At which pressure does the density of MgCdSn2S4 (Cmmm) reach 5.198 g/cm³, within 0.030 g/cm³? Calculations with PBE in VASP 6.6.1 answer this. Only the values 0, 2, 4, 6 and 8 GPa can be sampled in the calculations.

The first run, at 0 GPa, gives 4.686 g/cm³. The value is too low at this point. We moved to 2 GPa, since pressure raises the density. The new value is 4.836 g/cm³. A straight line through the last two runs reaches the target at about 6.8 GPa. The nearest available setting is 6 GPa, which gives 5.098 g/cm³. The last two runs, joined by a straight line, point to about 7.5 GPa. At 8 GPa, the nearest available setting, the result is 5.215 g/cm³. The result is within the tolerance, so the search stops. In total we made four runs.